# Screening crystals of space group Pm that contain nitrogen by formation energy

Which of 9 crystals of space group Pm that contain nitrogen had a formation energy of 0.3262 eV/atom, within 0.0600 eV/atom? We calculated one candidate after another with PBE in CP2K.

Earlier calculations had given the volume per atom for every candidate, as listed below.

| candidate | volume per atom (Å³) |
|---|---|
| AlB5Sb3N3 | 15.444 |
| Si3Ge3N8 | 11.701 |
| Ge2SnN4 | 14.215 |
| Ti3Si3N8 | 12.330 |
| ScGaInN3 | 14.256 |
| HfSiGe3SnN8 | 13.766 |
| YAl3N4 | 12.392 |
| NbWCN | 11.670 |
| Pb3P2N2 | 23.614 |

The choice was guided by earlier results for crystals of space group Pm that contain nitrogen: a larger volume per atom mostly went with a higher formation energy.

For the first candidate, Si3Ge3N8, the formation energy came out as -0.5290 eV/atom. Since the result was too low, we chose AlB5Sb3N3, with a larger volume per atom of 15.444 Å³. It gave 0.2949 eV/atom. This crystal was the one sought, which ended the search.